### Searching crystals of space group P3m1 for a target minimum direct gap

Among 12 crystals of space group P3m1, I want one whose minimum direct gap is 6.4 eV, within 0.1 eV. I run PBE0@PBE in GPAW 26.7.0, one candidate after another. Structural relaxation was done separately, with PBEsol.

Each candidate with its known mean atomic mass:

| candidate | mean atomic mass (u) |
|---|---|
| Zr2SiGeO8 | 34.26 |
| In3BN4 | 51.41 |
| AlGa5As6 | 68.76 |
| Mg3CdS4 | 39.20 |
| Mg2ZnCdS4 | 44.33 |
| La3AlO6 | 53.97 |
| Ga2AsP | 61.34 |
| Zn3BeTe4 | 89.44 |
| YGaIn2N4 | 55.54 |
| ZnCdSe2 | 83.93 |
| Zn3BeS4 | 41.67 |
| SrGaGeH | 57.75 |

Earlier results for crystals of space group P3m1 show that those with a higher mean atomic mass mostly have a smaller minimum direct gap. I use this to choose candidates. The first calculation, for ZnCdSe2, gives 2.3 eV. Below target. The next choice is Mg3CdS4, with a lower mean atomic mass of 39.20 u, giving 4.0 eV. Too low a result was obtained, and the next candidate, Zr2SiGeO8, was picked for its lower mean atomic mass of 34.26 u. Its result is 6.4 eV. That matches 6.4 eV, so the search ends here.